### Tuning the basal-plane lattice thermal conductivity at 300 K of SrMg2N2 (P-3m1) by strain along [11-20] under uniaxial stress

At which strain along [11-20] under uniaxial stress does the basal-plane lattice thermal conductivity at 300 K of SrMg2N2 (P-3m1) reach 10.6 W/(m K), within 0.1 W/(m K)? We answer this with calculations using PBEsol in VASP. Runs can be done at -1.6, -0.8, 0, +0.8 and +1.6 %, and at no other setting.

The first setting tried is -0.8 %, which gives 11.2 W/(m K).

The value is above the target. With only one run we cannot tell which way to move, so we try +0.8 %. The result is 10.6 W/(m K). The value is close enough to the target of 10.6 W/(m K), so no further run is needed.